### Screening crystals of space group C2/m for a given volume per atom

Which of the 16 crystals of space group C2/m has a volume per atom within 0.70 Å³ of 21.72 Å³? I calculated the candidates in turn with PBE+D3(BJ), using GPAW 26.7.0. Below, the candidates are listed with their mean atomic mass, known in advance.

```
candidate,mean atomic mass (u)
GeSnSe4,84.5
NbBiBr8,94.1
NbBiCl8,58.5
NbPt2Se6,106.3
SnSeS,76.6
Bi4Te4SeS,145.7
CaCdI4,110.0
Ti2Sn3S10,51.5
NbBiI8,131.7
CuAsCl4,46.7
GeSeS,61.2
Sb4Te3S3,96.6
ZrHfN2Cl2,61.4
Hf3TiSe8,101.3
ZrHf3S8,73.6
Bi2Te3,160.2
```

As a guide, earlier results for crystals of space group C2/m suggest that a higher mean atomic mass usually goes with a larger volume per atom, and candidates are chosen on that basis.

The calculation for SnSeS, the first candidate, gives 24.09 Å³. That is too high, so the next candidate should have a lower mean atomic mass: ZrHfN2Cl2, at 61.4 u. It gave 17.02 Å³. A linear estimate from the last two results points to a mean atomic mass near 71.5 u. The closest remaining candidate is ZrHf3S8, at 73.6 u, which gives 21.66 Å³. This crystal is therefore the one that was sought.